# Maximum zone-centre phonon frequency without LO shift of crystals that contain magnesium: selection of a candidate

The question is which of 14 crystals that contain magnesium has a maximum zone-centre phonon frequency without LO shift within 30.00 cm⁻¹ of 805.67 cm⁻¹. PBE calculations in Quantum ESPRESSO 7.5 are done for one candidate at a time.

For each candidate, the mean nearest-neighbour distance is already known from earlier calculations and is shown in the table.

<table>
<tr><th>candidate</th><th>structure</th><th>mean nearest-neighbour distance (Å)</th></tr>
<tr><td>MgCd2S3</td><td>P3m1</td><td>2.5162</td></tr>
<tr><td>Mg3In</td><td>Cu3Au type</td><td>3.1827</td></tr>
<tr><td>MgInAg2</td><td>Heusler</td><td>2.9300</td></tr>
<tr><td>MgSiO3</td><td>C2/c</td><td>1.7108</td></tr>
<tr><td>MgSc2C2</td><td>P-6m2</td><td>2.1985</td></tr>
<tr><td>MgCdSe2</td><td>P3m1</td><td>2.6235</td></tr>
<tr><td>SrMg2As2</td><td>P-3m1</td><td>2.7997</td></tr>
<tr><td>MgNi3Si</td><td>Pm-3m</td><td>2.2888</td></tr>
<tr><td>MgPt2</td><td>cubic Laves</td><td>2.8035</td></tr>
<tr><td>Mg3ZnN</td><td>Pm-3m</td><td>2.3222</td></tr>
<tr><td>MgH4Cl2O2</td><td>C2/m</td><td>1.3722</td></tr>
<tr><td>Mg2Ge</td><td>antifluorite</td><td>2.7796</td></tr>
<tr><td>MgRh</td><td>CsCl type</td><td>2.7021</td></tr>
<tr><td>Mg3ZnO4</td><td>P4/mmm</td><td>2.1261</td></tr>
</table>

For crystals that contain magnesium, earlier results indicate that the maximum zone-centre phonon frequency without LO shift is mostly lower when the mean nearest-neighbour distance is larger. This rule guided the next choice.

Starting with SrMg2As2, the calculated maximum zone-centre phonon frequency without LO shift is 261.40 cm⁻¹.

The value is under the target. Next is MgCd2S3, whose mean nearest-neighbour distance is smaller, at 2.5162 Å. The result is 343.84 cm⁻¹.

The value is below the target, and MgSc2C2, with a smaller mean nearest-neighbour distance of 2.1985 Å, is tried next. It gives 576.33 cm⁻¹.

From the last two results, a linear estimate gives roughly 1.8851 Å for the mean nearest-neighbour distance. The candidate left that comes nearest is MgSiO3 (1.7108 Å). It gives 1036.48 cm⁻¹.

A straight line through the last two results puts the target at a mean nearest-neighbour distance of about 1.9554 Å. Of the candidates left, Mg3ZnO4 comes nearest, with 2.1261 Å, and it gives 587.33 cm⁻¹.

Based on the results and the rule used to guide the search, the crystal sought should have a mean nearest-neighbour distance between 1.7108 Å and 2.1261 Å. None of the remaining candidates falls within these limits, so the search was stopped. The nearest value came from Mg3ZnO4 (587.33 cm⁻¹).